Using share of Ge replaced by Pb to adjust the lattice parameter c of GeSiC2 (P3m1)

Our task is to find the share of Ge replaced by Pb that brings the lattice parameter c of GeSiC2 (P3m1) to 5.459 Å, within 0.020 Å. Each trial is a calculation with PBEsol, run in VASP. The available settings are limited to 0, 33.3, 66.7 and 100 %. Other settings cannot be computed.

We start at 0 %. The result is 5.179 Å. The opening run, at one extreme of the settings, fell short of the target. Because of this, only settings on one side are left. We try 66.7 % next and obtain 5.471 Å. This is within the tolerance of the target, so the search ends after two runs. For exactly 5.459 Å, interpolation between the runs suggests a setting of about 64.0 %.